# Adjusting share of Se replaced by S to set the mean nearest-neighbour distance of ScGeSnSbSe5 (P3m1)

The aim was a mean nearest-neighbour distance of 2.710 Å for ScGeSnSbSe5 (P3m1), with a tolerance of 0.006 Å, reached by varying the share of Se replaced by S. All runs were done in the unnamed plane-wave code at the rVV10 level. Runs were available for 0, 40, 60, 80 and 100 %, and only for these.

The run at 100 % came first and yielded 2.700 Å. With the first run at the end of the range and its value too low, only one direction was left to search. The run at 80 % followed and returned 2.728 Å. No setting met the tolerance. The target of 2.710 Å lay between the results for the neighbouring settings 80 % and 100 %, but neither was close enough. The closest was 100 %, with 2.700 Å, and a straight line between the two results reached the target at about 93 %.